Strain along [110] under uniaxial stress as a handle on the density of ZnIn2O4 (spinel)

For ZnIn2O4 (spinel), we want the strain along [110] under uniaxial stress that gives a density of 6.720 g/cm³ within 0.005 g/cm³. Calculations with PET-OMAD-S in UPET settle this. Only the settings -2, -1, 0, +1 and +2 % are available for runs.

At -2 %, the first result is 6.748 g/cm³.

So far the result is too high, and stretching a crystal usually lowers its density. That points to -1 % as the next setting. It gives 6.722 g/cm³. That is close enough to the target of 6.720 g/cm³, and the search stops.